To find which of 9 crystals of space group Amm2 reaches a quasiparticle mass enhancement of 1.08 within 0.01, the quasiparticle mass enhancement is calculated for one candidate after another with PBEsol+DMFT in w2dynamics. Structure relaxation was done separately, with r2SCAN, before these calculations. The DMFT results are for the paramagnetic state at 600 K. Earlier calculations give the maximum instantaneous d-shell moment of each candidate:

```
candidate  max. instantaneous moment of a d shell (μB)
Ta2VN3                                            1.67
Zr2HfTiN2                                         1.50
ZrHfTiAlN                                         1.58
Zr2TiTaN2                                         1.50
Mn3Al2Re                                          2.12
ZrTiW2N2                                          1.49
VWBC                                              1.77
Ta2WMoN4                                          1.69
TiTa2N3                                           1.43
```

Trend from earlier results, limited to crystals of space group Amm2: larger maximum instantaneous d-shell moment, mostly larger quasiparticle mass enhancement. Candidates are picked accordingly.

For ZrTiW2N2, the first candidate, the quasiparticle mass enhancement comes out as 1.04. Since the value is below the target, a candidate with a larger maximum instantaneous d-shell moment follows: ZrHfTiAlN, at 1.58 μB. Result: 1.08. It matches the target of 1.08. Search complete after two runs.